For BaSnO3 (R-3), the question is which pressure gives a change in volume per atom of −14.73 % within 0.50 %. Each run is an HSE06 calculation in VASP 6.6.1. The entries for this crystal cover 5, 10, 15 and 20 GPa and no other settings.

The search begins at 15 GPa with a result of −11.60 %. This is too high, and one run does not show which way to go, so a second run is made at 20 GPa. It gives −14.96 %. This value is close enough to −14.73 %, so no further runs are needed. Total: two runs. Interpolating between runs gives about 19.66 GPa for exactly −14.73 %.